Question: which of 11 crystals of space group P4/m has a density of states near the Fermi level of 0.827 states/eV per atom, within 0.030 states/eV per atom? The density of states near the Fermi level is calculated with PBEsol in VASP, one candidate at a time. The volume per atom of each candidate is known from earlier calculations. The table lists them.

```
candidate  volume per atom (Å³)
HfTi5Si4                 15.270
SrTiB4C4                  9.706
CaZrB4C4                  9.434
Li2TaNbS6                19.131
HfTi5Ge4                 16.061
SrHfB4C4                  9.842
Sr2NbSnO6                13.473
HfTi5Ga4                 16.320
NbAl4Ru5                 13.652
SrZrB4C4                  9.989
CaTiB4C4                  9.067
```

Earlier results for crystals of space group P4/m show that a larger volume per atom mostly goes with a higher density of states near the Fermi level. This guides the choice.

The first candidate is CaZrB4C4. Its density of states near the Fermi level is 0.104 states/eV per atom.

Too low. Next is a crystal with a larger volume per atom, HfTi5Ga4 at 16.320 Å³. Result: 1.070 states/eV per atom.

The last two results, joined by a straight line, point to a volume per atom of about 14.588 Å³. HfTi5Si4, at 15.270 Å³, is the closest left. It gives 0.775 states/eV per atom.

A straight line through the last two points meets the target near a volume per atom of 15.455 Å³. Among those left, HfTi5Ge4 is nearest with 16.061 Å³. Its result is 0.811 states/eV per atom.

That matches 0.827 states/eV per atom. Search done after four runs.